# Data on TiAl (P4/mmm): density of states near the Fermi level versus thickness of a film with (101) faces

The aim here is to find the thickness of a film with (101) faces at which the density of states near the Fermi level of TiAl (P4/mmm) reaches 1.41 states/eV per atom within 0.02 states/eV per atom, using r2SCAN calculations in GPAW 26.7.0. Runs are available at 4.6, 6.9, 9.2 and 11.5 Å and at no other settings, which means the setting in question can only be one of these.

The first run, at 9.2 Å, gives 1.12 states/eV per atom.

The result falls short of the target, and a second point is needed to tell which way to move. At 4.6 Å, the value is 1.42 states/eV per atom. The result is within the tolerance of the target, which concludes the search.